# Search over strain along [001] under uniaxial stress for a specified minimum direct gap of AlB2N3 (Cm)

This memo sets out a search for the strain along [001] under uniaxial stress giving AlB2N3 (Cm) a minimum direct gap of 4.764 eV within 0.009 eV, using HSE06@PBE calculations in GPAW 26.7.0. Before these calculations, all structures had been relaxed using PBE. Calculations can only be run at the following settings: -1, 0, +1 and +2 %.

A first calculation at 0 % yields 4.648 eV. The result falls short of the target, but one run cannot show the trend. A second run at +1 % gives 4.712 eV. The last two runs, joined by a straight line, point to about +1.8 %. The run at +2 %, the nearest available, gives 4.763 eV. That lies within tolerance, and no further runs are needed.

The following table summarises every run, in the sequence in which each was made.

| strain (%) | minimum direct gap (eV) |
|---|---|
| 0 | 4.648 |
| 1 | 4.712 |
| 2 | 4.763 |